This search covers 11 crystals that contain aluminium. The aim is an effective hole mass of 0.373 mₑ, within 0.030 mₑ, calculated with r2SCAN in the unnamed code, one crystal after another. Below, the table gives each candidate with its band gap from earlier calculations.

| candidate | structure | band gap (eV) |
|---|---|---|
| Al3Ga2InAs5P | Cm | 1.221 |
| AlGa2InSbAs3 | Pm | 0.664 |
| MgZrAl2O6 | R32 | 4.389 |
| AlGa3Cd4As4S4 | R3m | 1.196 |
| AlGaInSb3 | Cm | 0.684 |
| ScAl2In3N6 | P31m | 1.707 |
| Y2AlN3 | C2/m | 1.048 |
| Al2CuAsS2 | I-4m2 | 1.306 |
| Al2InB2N5 | R3m | 1.363 |
| LaHfAlPbO6 | F-43m | 3.658 |
| LaLuAl2O6 | P-3m1 | 3.940 |

For crystals that contain aluminium, earlier results link a larger band gap to a larger effective hole mass in most cases. That guides which candidate comes next.

We start with LaHfAlPbO6 and get 0.894 mₑ.

Above target, so a smaller band gap is next: ScAl2In3N6 (1.707 eV) gives 0.617 mₑ.

Since the value is too high, we try Y2AlN3, which has a smaller band gap (1.048 eV). Result: 0.376 mₑ.

This is the crystal we want, and the search ends.